Screening of films with (100) faces that contain boron for density of states near the Fermi level

Calculations with PBE in GPAW 26.7.0, made for one candidate at a time, are used to identify which of 13 films with (100) faces that contain boron has a density of states near the Fermi level of 0.61 states/eV per atom, within 0.02 states/eV per atom.

For each candidate, the mean nearest-neighbour distance is known from earlier calculations and is given here.

<table>
<tr><th>candidate</th><th>crystal structure</th><th>film</th><th>mean nearest-neighbour distance (Å)</th></tr>
<tr><td>Ta7Nb2B6(100)</td><td>–</td><td>9 Å, Nb at the surface</td><td>2.1698</td></tr>
<tr><td>Ir2B3(100)</td><td>C2/m</td><td>10.5 Å</td><td>1.9662</td></tr>
<tr><td>YB4(100)</td><td>P4/mbm</td><td>14.2 Å</td><td>1.8799</td></tr>
<tr><td>MnCo2B3(100)</td><td>–</td><td>8 Å, Mn at the surface</td><td>1.9316</td></tr>
<tr><td>Ta3B2(100)</td><td>P4/mbm</td><td>6.2 Å</td><td>2.1413</td></tr>
<tr><td>FeCoB2(100)</td><td>Pmn2_1</td><td>9.0 Å</td><td>1.9397</td></tr>
<tr><td>MnCrB8(100)</td><td>C2/m</td><td>8.1 Å</td><td>1.7784</td></tr>
<tr><td>Ta7Mo2B6(100)</td><td>–</td><td>9 Å, Mo at the surface</td><td>2.1603</td></tr>
<tr><td>Co2NiB3(100)</td><td>–</td><td>8 Å, Ni at the surface</td><td>1.9273</td></tr>
<tr><td>CoB(100)</td><td>–</td><td>8 Å, Co at the surface</td><td>1.9271</td></tr>
<tr><td>Mn3BP2(100)</td><td>–</td><td>8 Å, B at the surface</td><td>2.1709</td></tr>
<tr><td>W4BO(100)</td><td>I-4m2</td><td>8.7 Å</td><td>2.1214</td></tr>
<tr><td>ScBN2(100)</td><td>C2/m</td><td>10.1 Å</td><td>1.6473</td></tr>
</table>

Guided by earlier results for films with (100) faces that contain boron, in which a larger mean nearest-neighbour distance mostly came with a higher density of states near the Fermi level, the search picks its candidates accordingly.

1. The first candidate is Co2NiB3(100), with a calculated density of states near the Fermi level of 0.45 states/eV per atom.
2. A larger mean nearest-neighbour distance is needed after this low result, and W4BO(100), at 2.1214 Å, is calculated next, giving 0.52 states/eV per atom.
3. Because the last result is too low, Mn3BP2(100) is chosen next for its larger mean nearest-neighbour distance, 2.1709 Å. It yields 0.67 states/eV per atom.
4. Joining the last two results by a straight line gives a mean nearest-neighbour distance of roughly 2.1511 Å for the target. With a mean nearest-neighbour distance of 2.1603 Å, Ta7Mo2B6(100) is the closest of those left, and its result is 0.60 states/eV per atom.

The result matches the target of 0.61 states/eV per atom within the tolerance, so this is the crystal that was looked for.